Below, the share of Pt replaced by Pd is varied for Pt8Si7Ge (Pm) until its volume per atom lies within 0.020 Å³ of 15.242 Å³. The calculations were done in UPET with PET-MAD-S 1.6. Calculations are available only at the following settings: 0, 12.5, 62.5, 75 and 100 %.

The first run, at 75 %, gives 14.986 Å³. The result is below the target. A single run does not tell us the direction, so a second one follows at 62.5 %, giving 15.041 Å³. From a linear estimate based on the last two runs, the target should lie at about 17 %. Running at 12.5 %, the closest available setting, gives 15.255 Å³. This meets the target within the tolerance. In total the search took three runs.